Which of these 11 crystals of space group P3m1 has a maximum zone-centre phonon frequency without LO shift of 263.90 cm⁻¹, give or take 10.00 cm⁻¹? We go through them one by one, computing the maximum zone-centre phonon frequency without LO shift with MACE-MPA-0+D3(BJ) in MACE 0.3.16.

We already know the mean atomic mass of all the candidates:

\begin{tabular}{lr}
\hline
candidate & mean atomic mass (u) \\
\hline
YInO3 & 50 \\
ScAl2InN4 & 34 \\
AlIn3Bi4 & 151 \\
MgZnTe2 & 86 \\
CdPbTeSe & 132 \\
AlGa2AsP2 & 51 \\
Zn3Cd3Se5S & 80 \\
Al8Te3Se3S2 & 56 \\
GaIn3Se4 & 91 \\
GaIn3S4 & 68 \\
GaIn3Te4 & 116 \\
\hline
\end{tabular}

Earlier results for crystals of space group P3m1 show that a higher mean atomic mass mostly goes with a lower maximum zone-centre phonon frequency without LO shift, and we use that to pick the next candidate.

1. The first calculation is for YInO3, and the result is 490.40 cm⁻¹.
2. We're above the target, so we pick GaIn3Se4, whose mean atomic mass of 91 u is higher. That gives 253.07 cm⁻¹.
3. Drawing a straight line through the last two points, the target should sit near a mean atomic mass of 89 u. The closest remaining candidate is MgZnTe2, at 86 u, which gives 256.92 cm⁻¹.

So this is the crystal we were looking for.